The aim is to find the pressure at which FeCo9 (P-6m2) has a density of 8.94 g/cm³, within 0.01 g/cm³. The density is calculated with EAM in LAMMPS. The available settings are limited to 0, 1.5, 3, 4.5 and 6 GPa.

We start at 0 GPa, which gives 8.73 g/cm³. It is known that pressure raises the density. With the value so far too low, the search moves to 3 GPa, which yields 8.87 g/cm³. A straight line through the last two runs reaches the target at about 4.5 GPa. The nearest available setting is 4.5 GPa, which gives 8.94 g/cm³. This meets the target of 8.94 g/cm³ within the tolerance, and no further runs are needed.

Each run described above appears in the table below, in the order in which it was made.

| pressure (GPa) | density (g/cm³) |
|---|---|
| 0 | 8.73 |
| 3 | 8.87 |
| 4.5 | 8.94 |